To find the biaxial strain in the (001) plane that brings the density of TiRh2W (P4/mmm) to 12.251 g/cm³ (within 0.020 g/cm³), I ran a series of PBE calculations with CP2K. For this one, runs can be done at -0.8, 0, +0.8 and +1.6 % and nowhere in between.

I started at 0 %, which gives 12.136 g/cm³.

The value so far is too low. Since stretching a crystal usually lowers its density, the next setting to try is -0.8 %, and that gives 12.243 g/cm³.

That meets the target within the tolerance, and the search ends here.